For 17 crystals of space group P2, the band gap is computed one by one with PBEsol using GPAW 26.7.0, until a value of 4.04 eV within 0.20 eV is found. The mean atomic mass of each candidate is already known and is listed below.

```json
[
  {"candidate": "WMoSi4", "mean atomic mass (u)": 65},
  {"candidate": "Zr2TiSi3O12", "mean atomic mass (u)": 28},
  {"candidate": "Ti2Al5Pt", "mean atomic mass (u)": 53},
  {"candidate": "TiSiCO6", "mean atomic mass (u)": 20},
  {"candidate": "Hg2TeSe", "mean atomic mass (u)": 152},
  {"candidate": "NbVIn2O8", "mean atomic mass (u)": 42},
  {"candidate": "Hf2TiGeO8", "mean atomic mass (u)": 50},
  {"candidate": "Cu4SeSO2", "mean atomic mass (u)": 50},
  {"candidate": "KNa5Sb2O8", "mean atomic mass (u)": 33},
  {"candidate": "InCuW2O8", "mean atomic mass (u)": 56},
  {"candidate": "TiSiO4", "mean atomic mass (u)": 23},
  {"candidate": "ScNb2InO8", "mean atomic mass (u)": 39},
  {"candidate": "Zn6AsP2Br3", "mean atomic mass (u)": 64},
  {"candidate": "Pb3SbP", "mean atomic mass (u)": 155},
  {"candidate": "Ag6BiSbO8", "mean atomic mass (u)": 69},
  {"candidate": "Si2GeSnO8", "mean atomic mass (u)": 31},
  {"candidate": "ZnHgS2", "mean atomic mass (u)": 83}
]
```

For crystals of space group P2, a smaller band gap has mostly been found together with a higher mean atomic mass in earlier results, and candidates are chosen on this basis. The search is begun with Hf2TiGeO8, for which 3.05 eV is obtained. As the value lies below the target, Zr2TiSi3O12 is selected, having a lower mean atomic mass of 28 u. It gives 4.20 eV. This crystal is accordingly taken as the one that was looked for, and no further crystals are examined.